I search for the strain along [11-20] under uniaxial stress at which the density of Hf2Ti2VN5 (R-3m) comes to 9.34 g/cm³, accepting a deviation of 0.01 g/cm³. Each run is a PBE calculation in VASP. I can only carry out calculations at -4.5, -3, -1.5 and 0 % and at no other setting.

A first run at −4.5 % yields 9.48 g/cm³.

The result is too high. I know that stretching a crystal usually lowers its density, so the next setting is −3 %. It gives 9.41 g/cm³.

I draw a straight line through the last two results. It meets the target near −1.5 %, so I run at −1.5 %, the closest setting, and get 9.34 g/cm³.

The result lies within the tolerance, and I end the search.